Calculations with PBEsol, performed in VASP for one candidate at a time, are used to find which of 13 crystals that contain lithium has a formation energy of 0.32 eV/atom to within 0.07 eV/atom. For each candidate, the mean nearest-neighbour distance is available from earlier calculations. The values are as follows.

```
candidate,structure,mean nearest-neighbour distance (Å)
LiGa2Pd,Heusler,2.6347
LiAgF2,I-42d,1.9747
Li4Ge3SnN4O4,P1,1.8371
Li2InRh,F-43m,2.6953
Li3Ag2,P4/mmm,2.7081
Li4IBr3,Pm-3m,2.7781
Li2CuP,Cmcm,2.3928
Na5Li3O4,P-43m,2.2544
LiAl2AgPd4,R-3m,2.5634
Li2ScBiS4,C2/m,2.6178
Li2Ce,cubic Laves,3.0359
LiLuCu2,Heusler,2.7544
Ba2LiReO6,Fm-3m,2.1158
```

Among crystals that contain lithium, a larger mean nearest-neighbour distance has in earlier results mostly gone with a higher formation energy, and the selection is guided accordingly. The first candidate is Li2CuP, with a calculated formation energy of −0.53 eV/atom. This is too low, so a crystal with a larger mean nearest-neighbour distance is taken next. The choice is Li4IBr3, with a mean nearest-neighbour distance of 2.7781 Å, and it gives −1.58 eV/atom. Contrary to expectation, the result for Li4IBr3 moves away from the target. Since the mean nearest-neighbour distance does not account for everything, the search is continued. As the result falls short of the target, the next candidate should have a larger mean nearest-neighbour distance. Li2Ce, at 3.0359 Å, is chosen and yields 0.31 eV/atom. The search among the crystals is therefore complete, with this crystal meeting the target of 0.32 eV/atom.